## The shear modulus across crystals of three elements and how to hit a target

The aim here is to find, among 11 crystals of three elements, one with a shear modulus of 71 GPa to within 5 GPa. Each candidate is calculated in turn using PET-OMAD-S in UPET 0.3.1. The table below summarizes what earlier calculations give for the volume per atom of each candidate.

| candidate | volume per atom (Å³) |
|---|---|
| HfAgSi2 (P4/nmm) | 16.2 |
| TaV5N6 (P-62m) | 8.7 |
| Zn4SeO3 (P-43m) | 13.9 |
| CdSnO3 (R-3) | 13.0 |
| Pd4SiGe3 (Pm) | 15.5 |
| ZrTi2N3 (P2/m) | 10.2 |
| TiNbN2 (R3m) | 12.4 |
| Ge2TeSe (Pm) | 24.7 |
| Zr4CuAg (C2/m) | 19.7 |
| TaSi5Ge6 (Pmm2) | 21.9 |
| Ti3AlB (Pm-3m) | 15.2 |

Among crystals of three elements, earlier results indicate that the volume per atom and the shear modulus tend to move in opposite directions. This is used to guide the choice.

We begin with Ge2TeSe, whose shear modulus comes out as 24 GPa.

Since the result is below the target, the next candidate should have a smaller volume per atom. We pick Zr4CuAg (19.7 Å³), which gives 35 GPa.

The last result is too low, which points to a crystal with a smaller volume per atom. For HfAgSi2, with 16.2 Å³, we get 68 GPa.

This is the crystal we were looking for, so the search stops here.